We require a crystal, from 11 crystals that contain bromine, whose minimum direct gap is 4.348 eV (tolerance 0.100 eV). Each candidate is calculated in turn with VASP at the AM05 level. Structural relaxation was carried out separately, with PBE, prior to these calculations.

For guidance, the mean atomic mass of each candidate, already known, is tabulated below.

```
candidate            mean atomic mass (u)
CsRbBr8 (Pc)                         85.8
CsGaBrF2 (Imm2)                      64.1
Rb2BrCl (P4mm)                       71.6
Ba2MgBr6 (P-3m1)                     86.5
Cs2BrCl (P4mm)                       95.3
CsTlBrF2 (Imm2)                      91.0
Cs2Ge2I3Br3 (Pmmm)                  103.1
Cs2SnPbBr6 (P4/mmm)                 107.1
Tl2BrCl (P4mm)                      131.0
K2BrCl (P4mm)                        48.4
CsInBrF2 (Imm2)                      73.1
```

Earlier results for crystals that contain bromine show that those with a higher mean atomic mass mostly have a smaller minimum direct gap. This guides the choice of candidates. The first candidate is CsRbBr8, with a minimum direct gap of 2.064 eV. Next comes K2BrCl, chosen for its lower mean atomic mass of 48.4 u because the last result was too low, and it yields 4.260 eV. This is the crystal sought, and the search ends after two runs.